Search among crystals of space group P3m1 that contain carbon for a crystal with the wanted formation energy

This search looks for a crystal with a formation energy of −0.69 eV/atom, within 0.04 eV/atom, among 13 crystals of space group P3m1 that contain carbon. Each candidate in turn gets a revTPSS calculation in VASP 6.6.1.

For each candidate, earlier calculations supply the mean nearest-neighbour distance, shown in the table that follows.

| candidate | mean nearest-neighbour distance (Å) |
|---|---|
| HfTiAsC | 2.324 |
| Si3PbC4 | 1.912 |
| TaNbC | 2.187 |
| Si3SnC4 | 1.905 |
| HfTaC | 2.216 |
| TaNbSi2C4 | 1.961 |
| Si2GeC3 | 1.892 |
| TaVC | 2.087 |
| TaWSi2C4 | 1.943 |
| Si5C | 2.126 |
| HfTiCN | 2.199 |
| ZrTaC | 2.224 |
| SiC | 1.885 |

For crystals of space group P3m1 that contain carbon, earlier results indicate that the mean nearest-neighbour distance and the formation energy mostly move in opposite directions. The search therefore picks candidates by their mean nearest-neighbour distance.

A calculation on TaVC opens the search and returns −0.58 eV/atom. The result lies above the target. We move to a larger mean nearest-neighbour distance and take TaNbC (2.187 Å), which yields −0.62 eV/atom. Since the value is too high, the next choice is HfTaC, with a larger mean nearest-neighbour distance of 2.216 Å. The calculation returns −0.69 eV/atom. This crystal is the one the search looks for, so the search ends here.